**On the share of Na replaced by Ag at which Na3P (ReO3 type) attains a set volume per atom**

Target: a volume per atom of 41.566 Å³ for Na3P (ReO3 type), within 0.700 Å³, reached by adjusting the share of Na replaced by Ag. Each run is a PET-OMat-S calculation in UPET. Only the settings 0, 22.2, 55.6 and 100 % can be used for runs.

The first run is made at 100 %. Result: 27.709 Å³. The result from the first run, made at one end of the settings, is too low. The search is thus confined to one side, and 55.6 % follows. The value obtained is 32.890 Å³. The last step went the right way, but not far enough. Further on, 0 % gives 41.729 Å³. This result lies within the tolerance, so no further runs are needed. Total: three runs.